### Search among crystals that contain silicon for a given band gap

Search among 10 crystals that contain silicon for a band gap of 6.7 eV, within 0.2 eV. Each candidate is calculated separately with PBE, using ABINIT. The crystal structures had been relaxed with PBEsol beforehand. Known in advance for every candidate: the mean atomic mass.

| candidate | mean atomic mass (u) |
|---|---|
| Hg2SiGeN4 (P3m1) | 69.74 |
| Si2SnO6 (C222) | 30.10 |
| SiCO4 (C222_1) | 17.35 |
| SiGe3 (P3m1) | 61.49 |
| HfTiSi2Ge2 (F222) | 71.30 |
| Si2GeSn (P3m1) | 61.88 |
| SiO2 (P1) | 20.03 |
| CoSi (rock salt) | 43.51 |
| Ta2Si (I4/mcm) | 129.99 |
| HfSiO4 (Cmmm) | 45.10 |

The choice is guided by earlier results for crystals that contain silicon: in these, a higher mean atomic mass mostly comes with a smaller band gap.

We start with Si2GeSn. The result is 0.0 eV. The value is below the target. The next candidate, SiCO4, has a lower mean atomic mass of 17.35 u and yields 6.6 eV. With 6.6 eV, SiCO4 fulfils the condition after two runs.